A screen of crystals that contain aluminium for a chosen maximum zone-centre phonon frequency without LO shift

The question was which of 11 crystals that contain aluminium had a maximum zone-centre phonon frequency without LO shift of 334.75 cm⁻¹, within 20.00 cm⁻¹. We calculated the maximum zone-centre phonon frequency without LO shift one candidate at a time, with SevenNet-l3i5 in SevenNet 0.13.0.

The table below lists the known mean atomic mass of each candidate.

| candidate | structure | mean atomic mass (u) |
|---|---|---|
| AlNiCuIr | R3m | 85 |
| Al4NiCu2Ir | Pmm2 | 61 |
| AlCuAu2 | I-4m2 | 121 |
| Hf3Al2W3C4 | P3m1 | 99 |
| Al3In2CuO8 | Cm | 36 |
| Al2GaBAs4 | Cm | 54 |
| Al2Cd4CuIr | R3m | 95 |
| AlInCu2Te4 | I-4 | 97 |
| CaAl2C2 | P-3m1 | 24 |
| LaAl2InO6 | R32 | 40 |
| LaNb2AlO8 | C2 | 40 |

Among crystals that contain aluminium, a higher mean atomic mass had mostly gone with a lower maximum zone-centre phonon frequency without LO shift in earlier results. We used this to choose. A first calculation on CaAl2C2 gave a maximum zone-centre phonon frequency without LO shift of 550.92 cm⁻¹. The result was above the target. We chose Al4NiCu2Ir, whose mean atomic mass was higher at 61 u. It gave 345.23 cm⁻¹. This was the one. It met the target of 334.75 cm⁻¹, and the search ended after two runs.